Which of 11 crystals that contain fluorine has a mean nearest-neighbour distance of 2.03 Å, within 0.02 Å? We calculate the mean nearest-neighbour distance for one candidate at a time, with PET-MAD-S 1.6 in UPET.

Each candidate comes with a known mean atomic mass, listed below.

| candidate | structure | mean atomic mass (u) |
|---|---|---|
| Sr4H7F | P-43m | 31.38 |
| CaPbF6 | Fm-3m | 45.16 |
| Rb2GeF6 | Fm-3m | 39.73 |
| BaCaF4 | R-3m | 42.23 |
| MoSnO4F2 | Pmmm | 39.58 |
| Ba2Cd2BiAsF2 | P2_1/m | 102.67 |
| SnPb3F12 | P4/mmm | 60.52 |
| CaHfF6 | Fm-3m | 41.57 |
| Tl2HgBiF6 | Fm-3m | 93.23 |
| Li2PtF6 | P4_2/mnm | 35.88 |
| Ag5Cl4F | I4/mmm | 70.01 |

Earlier results for crystals that contain fluorine show that those with a higher mean atomic mass mostly have a larger mean nearest-neighbour distance. We use this to guide the choice.

Li2PtF6 goes first. It gives 1.96 Å. We need a higher value, so we move to a higher mean atomic mass. CaHfF6 has 41.57 u and gives 2.03 Å. So this crystal is the one we want. The search ends.